Screening crystals of space group C2/m that contain carbon for a target density

Among 16 crystals of space group C2/m that contain carbon, the search is for one with a density of 10.574 g/cm³ within 0.500 g/cm³, using r2SCAN calculations in VASP, one candidate at a time.

Each candidate's mean atomic mass, known beforehand, appears in the table below.

```
candidate   mean atomic mass (u)
Ti2Ta3C5                   69.86
Hf4Ta2NbC7                 89.49
Zr2NbWC4                   63.40
HfNb2MoC4                  63.54
TaMoC2                     75.23
TiNb4CN4                   48.75
W6C5                      105.74
LuCN                       67.00
ZrNb5C6                    52.32
Ti6CN5                     30.77
HfTa3C2                   124.23
Sc2C3N6                    19.09
HfTa3C4                    96.17
Zr3CN2                     52.28
NaLiCO3                    14.99
Hf2V2CN3                   64.11
```

Earlier results for crystals of space group C2/m that contain carbon show that those with a higher mean atomic mass mostly have a higher density, and this guides the choice.

For ZrNb5C6, the first candidate, the density comes out as 7.545 g/cm³.

This is too low, so a crystal with a higher mean atomic mass is next: Ti2Ta3C5, with 69.86 u. It gives 10.760 g/cm³.

That value lies close enough to 10.574 g/cm³, and this crystal ends the search after two runs.